# Finding a target mean nearest-neighbour distance among crystals that contain antimony

Starting from 13 crystals that contain antimony, candidates were calculated one by one with PBE in VASP 6.6.1 to find one with a mean nearest-neighbour distance of 2.730 Å, within 0.030 Å. The following table lists the mean atomic mass of each candidate, which was known before any calculation.

```
candidate              mean atomic mass (u)
Al3InSb4 (R3m)                           85
Al4GaSb2As3 (R3m)                        65
ScNiSb (half-Heusler)                    75
AlBSb2 (R3m)                             70
LaSb (rock salt)                        130
GeSb2S4 (I-4m2)                          63
InPt6Sb (P4/mmm)                        176
V3Al3Bi2Sb (C2)                          86
AlIn4Sb3P2 (R3m)                         91
AlIn3Sb2P2 (Cm)                          85
Ce2Sb (I4/mmm)                          134
Sc2TaSbN4 (P-6m2)                        56
NaSbP2 (Fd-3m)                           52
```

Among crystals that contain antimony, a higher mean atomic mass mostly went with a larger mean nearest-neighbour distance in earlier results, and the search made use of this.

1. V3Al3Bi2Sb was taken as the first candidate. Its mean nearest-neighbour distance was 2.783 Å.
2. The value exceeded the target, so the search moved to a lower mean atomic mass, taking ScNiSb (75 u). It gave 2.650 Å.
3. Since the value was too low, Al3InSb4 was calculated next, as its mean atomic mass of 85 u was higher. The result was 2.714 Å.

This crystal met the target of 2.730 Å and was therefore the one sought.